**Screening aluminium vacancies for a chosen defect formation energy**

Among 8 aluminium vacancies, find one with a defect formation energy of 3.368 eV (tolerance 0.300 eV). Calculations: LDA in VASP, one candidate per run. Previous calculations provide the outward shift of the neighbours for each candidate, listed below.

| candidate | crystal structure | defect | mean outward shift of neighbours (Å) |
|---|---|---|---|
| Ti3NbAl2C2 | P3m1 | Al vacancy (next to 6 Al, 3 Nb and 3 Ti), cell of 31 atoms | 0.00 |
| AlAg | WC type | Al vacancy, cell of 35 atoms | -0.04 |
| GaAl3N4 | P-43m | Al vacancy, cell of 31 atoms | 0.21 |
| TiNb2Al9 | C2/m | Al vacancy (site 4 of 4), cell of 23 atoms | -0.02 |
| TiTaAl4 | Amm2 | Al vacancy (site 1 of 4), cell of 35 atoms | -0.03 |
| AlGaSbAs | Pm | Al vacancy (next to 3 As and 1 Sb), cell of 31 atoms | -0.23 |
| Al3Ga2Sb5 | R3m | Al vacancy (site 1 of 3), cell of 29 atoms | -0.36 |
| YSc2AlN4 | R3m | Al vacancy, cell of 31 atoms | 0.13 |

Earlier results for aluminium vacancies show that a larger outward shift of the neighbours mostly goes with a higher defect formation energy, which guides the choice here. First candidate the Al vacancy in AlAg, result 0.200 eV. Too low. A larger outward shift of the neighbours should help, so the next candidate is the Al vacancy in YSc2AlN4, with an outward shift of the neighbours of 0.13 Å. It gives 8.244 eV. By a linear estimate the target needs an outward shift of the neighbours of about 0.03 Å. I ran the Al vacancy in Ti3NbAl2C2 (0.00 Å), the nearest remaining, and got 3.388 eV. It matches 3.368 eV, which ends the search after three runs.